## Search over pressure for the wanted band gap of Sc2AlInO6 (R3)

We want the pressure at which the band gap of Sc2AlInO6 (R3) comes to 3.69 eV, give or take 0.01 eV, and we are finding it with WC in SIESTA 5.4.2. Runs are only possible at 0, 2, 4 and 6 GPa.

Starting from 0 GPa, we get 3.60 eV. A value that is too low from the very end of the range narrows things down to one side. Our next run therefore used 2 GPa, and it returned 3.68 eV. This meets the target: 2 GPa gives 3.68 eV, after two runs.